At what strain along [100] under uniaxial stress does the volume per atom of GaCuAsBr (I2_12_12_1) reach 25.00 Å³, to within 0.01 Å³? We answer this with calculations using PW91 in SIESTA. The runs are restricted to -2.25, -1.5, -0.75 and 0 %, and no other settings can be used.

The first calculation is made at 0 % and gives 25.14 Å³. Our value is too high. It is known that stretching a crystal usually gives it more volume, so the search continues with -1.5 %. This gives 25.05 Å³. A linear estimate from the last two runs puts the target at about -2.33 %. The nearest setting we can use is -2.25 %, giving 25.00 Å³. This result is close enough to the target, so no further runs are needed.